What biaxial strain in the (0001) plane brings the electronic permittivity of AlAs (wurtzite) to 9.65, within 0.01? This was settled by calculations with PBEsol, using VASP. Calculations are restricted to the settings -3, -1.5, 0 and +1.5 %, and no others can be run.

A first run was made at -1.5 % and gave 9.46. Too low a value was obtained, and one run does not show which way to go. A second run at -3 % gave 9.45. Since the value moved away from the target, a run on the other side at 0 % followed and gave 9.53. This moved toward the target but not far enough, and the next run was made further on, at +1.5 %. It gave 9.65. With this result the target of 9.65 is reached within the tolerance, and the search was ended after four runs.